Among 10 crystals that contain oxygen, one with a shear modulus of 84 GPa ± 3 GPa is to be found. PBEsol calculations in Quantum ESPRESSO are made for one candidate at a time.

For reference, formation energy is listed below for all candidates, taken from calculations made earlier.

| candidate | structure | formation energy (eV/atom) |
|---|---|---|
| Cu2SiO3 | Cmc2_1 | −1.4911 |
| SrCaTi2O6 | Fm-3m | −3.2389 |
| ScGaO3 | R32 | −2.7321 |
| MgO | zinc blende | −2.6374 |
| CdCO3 | R-3c | −1.4146 |
| Si2GeSnO8 | C2 | −2.1785 |
| MgZnCd2O4 | P3m1 | −1.4922 |
| CaZn3O4 | R-3m | −1.7484 |
| MgZnAl4O8 | F-43m | −2.8798 |
| YNbO4 | P2_1 | −3.1952 |

Among crystals that contain oxygen, a higher formation energy has mostly been found together with a lower shear modulus in earlier results. The choice of the next candidate was guided by this.

For SrCaTi2O6, the first candidate, a shear modulus of 115 GPa is calculated.

The value lies above the target, and a candidate with a higher formation energy is taken: MgO (−2.6374 eV/atom), which gives 46 GPa.

Following a straight line through the last two results, a formation energy of about −2.9687 eV/atom should fit. MgZnAl4O8, with −2.8798 eV/atom, is the nearest remaining and gives 100 GPa.

The linear estimate from the last two results is a formation energy of about −2.8080 eV/atom. The remaining candidate nearest to that is ScGaO3, at −2.7321 eV/atom, and it gave 84 GPa.

This crystal is therefore the one that was sought, and the search ends after four runs.